At which biaxial strain in the (0001) plane does Al2Ga6AsP7 (P3m1) reach a mean nearest-neighbour distance of 2.3793 Å, within 0.0006 Å? This is determined by calculations with r2SCAN in VASP. Calculations are available only at 0, +0.75, +1.5 and +2.25 %.

Run 1: 0 %, result 2.3695 Å. +1.5 % is chosen next. The value so far is too low, and stretching a crystal usually moves its atoms apart. The run with +1.5 % gives 2.3794 Å. That lies within the tolerance, so no further runs are made.